Here I try to find, out of 13 crystals of space group Imma that contain oxygen, one whose volume per atom is 13.378 Å³ within 0.200 Å³. Each candidate is calculated separately with PBE in GPAW.

For all candidates, the mean atomic mass is known in advance:

```json
[
  {"candidate": "CsTeSeO6", "mean atomic mass (u)": 48.4},
  {"candidate": "CaZrO3", "mean atomic mass (u)": 35.9},
  {"candidate": "MgZnSiO4", "mean atomic mass (u)": 26.0},
  {"candidate": "RbTeSeO6", "mean atomic mass (u)": 43.1},
  {"candidate": "SrHfO3", "mean atomic mass (u)": 62.8},
  {"candidate": "Mn2ZnO4", "mean atomic mass (u)": 34.2},
  {"candidate": "PdGeO2", "mean atomic mass (u)": 52.8},
  {"candidate": "KTeSeO6", "mean atomic mass (u)": 38.0},
  {"candidate": "CaTiO3", "mean atomic mass (u)": 27.2},
  {"candidate": "MgZnGeO4", "mean atomic mass (u)": 32.3},
  {"candidate": "NaMnFeO4", "mean atomic mass (u)": 28.3},
  {"candidate": "SrSnO3", "mean atomic mass (u)": 50.9},
  {"candidate": "AlInO3", "mean atomic mass (u)": 38.0}
]
```

For crystals of space group Imma that contain oxygen, a higher mean atomic mass has mostly gone with a larger volume per atom in earlier results, and this guided my choice. The first candidate is SrSnO3, with a volume per atom of 13.688 Å³. Too high, so next comes CsTeSeO6 with a lower mean atomic mass of 48.4 u, giving 14.820 Å³. The result for CsTeSeO6 moved away from the target, against the rule of thumb, so the mean atomic mass is not all that counts. I continue the search. Since the value is above the target, I choose KTeSeO6, whose mean atomic mass is lower at 38.0 u. Its result is 14.395 Å³. Since the value is above the target, I choose MgZnGeO4, whose mean atomic mass is lower at 32.3 u. Its result is 10.623 Å³. A linear estimate from the last two results points to a mean atomic mass near 36.5 u. The closest remaining candidate is CaZrO3, at 35.9 u, which gives 13.285 Å³. With this result, the search is complete. This is the crystal I was after.